At which share of Si replaced by Ge does the Poisson's ratio of LiGaSi (half-Heusler) reach 0.2170, within 0.0020? This is answered here by calculations with PET-OMat-S in UPET. For this question, results exist at 0, 25, 50, 75 and 100 % only.

A first calculation at 0 % yields 0.1993. Run one used an extreme setting and fell short of the target. With only one direction left to try, 50 % came next and gave 0.2267. A straight line through the last two runs reaches the target at about 32 %. The nearest available setting is 25 %, which gives 0.2159. This meets the target within the tolerance, and the search stops after three runs.